### Search among crystals of space group Cmcm by formation energy

Calculations with PBE+U in VASP are made, candidate by candidate, to find which of 15 crystals of space group Cmcm reaches a formation energy of −1.75 eV/atom within 0.10 eV/atom.

The mean atomic mass is already known for each candidate and is listed below.

<table>
<tr><th>candidate</th><th>mean atomic mass (u)</th></tr>
<tr><td>Eu5Ga3Pt2</td><td>135.9</td></tr>
<tr><td>Na2EuIn4</td><td>93.9</td></tr>
<tr><td>KNaVF5</td><td>26.0</td></tr>
<tr><td>Gd2Al9Rh3</td><td>61.9</td></tr>
<tr><td>Gd3Pd2SiAs2</td><td>107.8</td></tr>
<tr><td>BaPr2Mn2O7</td><td>53.4</td></tr>
<tr><td>NaVFeF7</td><td>26.3</td></tr>
<tr><td>Rb3Co2O4</td><td>48.7</td></tr>
<tr><td>NaHfMnF7</td><td>38.9</td></tr>
<tr><td>Gd2Ga9Ir3</td><td>108.5</td></tr>
<tr><td>NaMnPbO4</td><td>49.9</td></tr>
<tr><td>KVAgO3</td><td>41.0</td></tr>
<tr><td>Gd3ReO7</td><td>70.0</td></tr>
<tr><td>MgVCuO4</td><td>29.0</td></tr>
<tr><td>Ca2Li5Eu2As5</td><td>56.7</td></tr>
</table>

The choice is guided by earlier results for crystals of space group Cmcm, in which a higher mean atomic mass mostly came with a higher formation energy.

A value of −1.62 eV/atom is calculated for the first candidate, NaMnPbO4.

As the last value lies above the target, Rb3Co2O4, with a lower mean atomic mass of 48.7 u, follows. It yields −1.45 eV/atom.

The value obtained for Rb3Co2O4 moved in the wrong direction, so the mean atomic mass alone does not decide the outcome. Further candidates are calculated. With the result too high, NaHfMnF7 is calculated next, as its mean atomic mass of 38.9 u is lower. The value obtained is −3.58 eV/atom.

With the result too low, KVAgO3 is calculated next, as its mean atomic mass of 41.0 u is higher. The value obtained is −1.82 eV/atom.

The target of −1.75 eV/atom is met, so this is the crystal that was looked for.